**The maximum zone-centre phonon frequency without LO shift of crystals of two elements: locating a target value**

This example searches among 13 crystals of two elements. The goal is a maximum zone-centre phonon frequency without LO shift of 228.7 cm⁻¹, within 10.0 cm⁻¹. Each run calculates one candidate with PBEsol in the unnamed plane-wave code.

Earlier calculations give the volume per atom of each candidate. They are listed below.

| candidate | structure | volume per atom (Å³) |
|---|---|---|
| CoSn | NiAs type | 16.447 |
| Al5Ni | C2/m | 14.586 |
| V8Pt | I4/mmm | 13.100 |
| Ta4Cu3 | P6/mmm | 14.882 |
| LiAg3 | Cu3Au type | 15.961 |
| Na2O | Pn-3m | 20.766 |
| Nb8Ru | I4/mmm | 16.955 |
| TaSi2 | Fddd | 14.370 |
| Zr3C2 | P-3m1 | 15.283 |
| InAg | C2/m | 20.078 |
| TiMo3 | P2/m | 15.259 |
| YSn3 | Fm-3m | 26.640 |
| Ta3W2 | Fmmm | 16.763 |

To choose, we look at earlier results for crystals of two elements. There, a lower maximum zone-centre phonon frequency without LO shift mostly goes with a larger volume per atom.

The search begins with TiMo3, which gives 277.5 cm⁻¹. The value is above the target. The next candidate should have a larger volume per atom. We take Ta3W2, whose volume per atom is 16.763 Å³. The result is 194.4 cm⁻¹. Draw a straight line through the last two points. It meets the target near a volume per atom of 16.142 Å³. The closest remaining candidate is LiAg3 (15.961 Å³). The result is 309.7 cm⁻¹. The value exceeds the target. Next is CoSn, with a larger volume per atom, namely 16.447 Å³. The calculation gives 226.1 cm⁻¹. So this is the crystal we wanted. The search took four runs.